Among 8 crystals of space group I2_12_12_1, we look for one with an effective hole mass of 0.27 mₑ, within 0.04 mₑ. We calculate candidates one by one with PBEsol in Quantum ESPRESSO.

We already know the band gap of each candidate from previous calculations. The values are as follows.

```
candidate  band gap (eV)
LaHfNO2              2.4
GaInAsP              0.4
TiSeS                1.0
Cd2SeS               0.7
MgSiSbAs             0.6
ZrHfSiN4             1.4
LaZrNO2              2.2
AlGaAsN              1.1
```

Earlier results on crystals of space group I2_12_12_1 point to a trend: where the band gap is larger, the effective hole mass is mostly larger. This trend guides the choice.

1. First we calculate GaInAsP, which gives an effective hole mass of 0.07 mₑ.
2. That is too low, so we turn to a crystal with a larger band gap: Cd2SeS, with 0.7 eV. It gives 0.19 mₑ.
3. We fit a straight line to the last two results and read off a band gap of about 0.9 eV. Next is TiSeS, whose band gap of 1.0 eV is closest. It gives 0.78 mₑ.

The three runs do not produce a match. We expect the wanted crystal to have a band gap between 0.7 eV and 1.0 eV, based on the results so far and the guiding rule, yet no untried candidate falls between these values. The closest result remains 0.19 mₑ, for Cd2SeS.